## The longitudinal speed of sound of crystals that contain gallium: a screening for a specified value

From a set of 11 crystals that contain gallium, a crystal with a longitudinal speed of sound of 4.40 km/s, within 0.20 km/s, is to be found. For this, PET-OMat-S calculations in UPET 0.3.1 are carried out on one candidate after another. The mean atomic mass is already known for each candidate and is listed in the following table.

```
candidate	structure	mean atomic mass (u)
Sc2GaN3	I4/mmm	33.61
BaGa2Te4	Cccm	112.45
Al2GaSb2As	Pm	73.69
GaAlN2	R3m	31.18
Al3GaB2P6	P31m	29.84
Ga4Ni3	C2/m	65.00
AlGa2PN2	P3m1	37.57
GaBSbAs	Pmm2	69.30
ScGa2N3	P3m1	37.74
AlGaIn2SeS5	P1	56.56
Ga5P4N	Imm2	48.65
```

The choice of the next candidate is guided by earlier results for crystals that contain gallium, in which a higher mean atomic mass is mostly accompanied by a lower longitudinal speed of sound.

1. For GaAlN2, the first candidate, the result is 8.49 km/s.
2. This is above the target, so a crystal with a higher mean atomic mass is taken next. The choice is GaBSbAs, whose mean atomic mass is 69.30 u, and it gives 4.82 km/s.
3. A straight line through the last two results puts the target at a mean atomic mass of about 73.66 u. Of the remaining candidates, Al2GaSb2As comes closest (73.69 u), and it gives 4.59 km/s.

This satisfies the tolerance, so the crystal is the one sought. The search required three runs in total.